**Finding the share of In replaced by Ga that gives InTe (I4/mcm) the wanted mean nearest-neighbour distance**

For InTe (I4/mcm) I looked for the share of In replaced by Ga that gives a mean nearest-neighbour distance of 2.9752 Å, accepting a deviation of up to 0.0050 Å. The calculations were done with LDA in SIESTA. For this check, calculations are possible at 0, 25, 50, 75 and 100 % only, and I cannot add intermediate settings.

A first calculation at 50 % yields 2.8525 Å.

That is too low, and one run does not tell me which direction to go, so I tried 75 % next. It gives 2.8371 Å.

That step went the wrong way, so I switched to 0 % on the other side. It gives 2.9851 Å.

The results at 0 % and 50 % lie on either side of the target, so the next setting is 25 %. It yields 2.9723 Å.

This value is acceptable, and I stopped the search.

An interpolation between the runs puts the exact value of 2.9752 Å at about 19.3 %.